# Finding the thickness of a film with (001) faces that gives LaSe (rock salt) a target mean nearest-neighbour distance

For LaSe (rock salt), we look for the thickness of a film with (001) faces that gives a mean nearest-neighbour distance of 2.967 Å within 0.001 Å, using MACE-MPA-0 calculations in MACE. Runs are possible only at 9.2, 12.2, 15.3 and 18.3 Å, and the search therefore stays within this set.

We begin with a run at 15.3 Å. It gives 2.988 Å.

Too high. A single run gives no direction, so we add a run at 18.3 Å, which yields 2.996 Å.

The direction is wrong. We switch to the other side with a run at 12.2 Å, which yields 2.984 Å.

Not far enough yet. The next run goes on to 9.2 Å and returns 2.966 Å.

The value falls within the tolerance. We stop the search.